Matching a wanted effective electron mass within crystals of three elements

We are looking among 12 crystals of three elements for one with an effective electron mass of 0.426 mₑ, give or take 0.030 mₑ. Each candidate is calculated separately with PBEsol in Quantum ESPRESSO 7.5.

For each candidate, the band gap is already known from earlier calculations, as listed here.

```
candidate	structure	band gap (eV)
ZnIn2S4	spinel	1.28
CsSnCl3	cubic perovskite	0.58
Al2InN3	Cc	2.00
Si3SnO8	P3m1	3.24
Al2PN	Pmc2_1	0.49
KHgTe	C2/m	0.42
Ba2PI	R-3m	1.13
ZrSi5N8	I-4	3.27
Cs3RbO4	C2	1.73
AlAgTe2	P-4m2	0.54
Zr2Hf3O10	I4/mmm	3.47
Zr3SnC4	P-43m	0.31
```

We can use what is known for crystals of three elements. In earlier results, those with a larger band gap mostly had a larger effective electron mass, so that is how we pick.

We start with Cs3RbO4: 0.579 mₑ.

Too high. We move to a smaller band gap and take Ba2PI, with 1.13 eV, which gives 0.438 mₑ.

That matches the target 0.426 mₑ within the tolerance, so this is the crystal we wanted.